The aim is to find the share of Al replaced by In at which Al (fcc) has a volume per atom of 26.286 Å³, to within 0.500 Å³. The runs use TPSS in VASP 6.6.1. The settings available for the runs are 0, 25, 50, 75 and 100 %, and no others.

First setting: 25 %. Result: 18.646 Å³. That is too low. One run does not show which way to go, so a second run follows at 75 %. It gives 23.814 Å³. A linear estimate based on the last two runs gives 99 %. Next is 100 %, the closest available setting, with a result of 26.106 Å³. This meets the target of 26.286 Å³ within the tolerance. The search is complete.

The table below lists all runs described above, in the order in which they were made.

| share replaced (%) | volume per atom (Å³) |
|---|---|
| 25 | 18.646 |
| 75 | 23.814 |
| 100 | 26.106 |